At which biaxial strain in the (001) plane does the mean nearest-neighbour distance of Ir5Ru3 (Amm2) reach 2.659 Å, within 0.003 Å? You answer this with r2SCAN calculations in VASP. For this task, you pick your runs from -1.2, 0, +1.2 and +2.4 % and from nothing else.

Run one uses 0 % and returns 2.682 Å.
So far the result is too high. We know that stretching a crystal usually moves its atoms apart. This tells us which side to search, and the next run uses -1.2 %, which gives 2.658 Å.
That meets the target within the tolerance. The search ends here, after two runs.
The interpolated setting for exactly 2.659 Å is about -1.15 %.